Among 12 sheets that contain iodine, we look for one whose electron affinity comes to 3.00 eV, allowing 0.10 eV either way. We calculate the electron affinity with LDA in SIESTA 5.4.2, one crystal at a time. Here are the candidates together with their mean nearest-neighbour distances, taken from earlier calculations.

```
candidate                 form  mean nearest-neighbour distance (Å)
CuI               single layer                                2.585
InI               single layer                                3.161
MgI2              single layer                                2.900
ZrIN              single layer                                2.392
CdI2       parallel, I over Cd                                2.954
LiIO4             single layer                                1.854
HfIN              single layer                                2.416
MgIBr             single layer                                2.750
KI                single layer                                3.373
RbI               single layer                                3.520
PbI2        parallel, I over I                                3.190
YIO                   3 layers                                2.577
```

Among sheets that contain iodine, a larger mean nearest-neighbour distance mostly goes together with a smaller electron affinity, as earlier results show. This gives us a useful hint for choosing the next candidate. First we take MgIBr, for which the electron affinity is 2.42 eV. Too low, so next comes YIO with a smaller mean nearest-neighbour distance of 2.577 Å, giving 3.06 eV. This matches the target of 3.00 eV, so this crystal is the one we were looking for. The search took two runs.